The task is to find, among 12 crystals that contain chlorine, a crystal whose Fermi velocity is 2.7 ×10⁵ m/s. A deviation of 0.2 ×10⁵ m/s is allowed. The calculations use PBEsol in VASP 6.6.1, one crystal after another.

From earlier calculations, each candidate has a known mean nearest-neighbour distance. The table gives them.

```
candidate,structure,mean nearest-neighbour distance (Å)
CdSnSbCl,Amm2,2.96
Ni2NCl,P-4m2,1.96
MgCoAsCl,P3m1,2.31
Ni2PCl,P3m1,2.15
AuCl,rock salt,2.72
HfCl2,fluorite,2.65
La2CCl,R-3m,2.74
BaHfPCl,R3m,2.73
SnPbSbCl,Amm2,2.99
Cr2SbCl,R-3m,2.71
RbCl3,I4/mmm,2.98
TiHClO,Pmm2,1.64
```

Among crystals that contain chlorine, a larger mean nearest-neighbour distance mostly goes with a higher Fermi velocity. This is known from earlier results, and it guides our choice. We start with Cr2SbCl. The result is 3.4 ×10⁵ m/s. Too high. We move to a smaller mean nearest-neighbour distance and choose MgCoAsCl (2.31 Å). This gives 2.7 ×10⁵ m/s. This matches the target of 2.7 ×10⁵ m/s, so this crystal is the answer.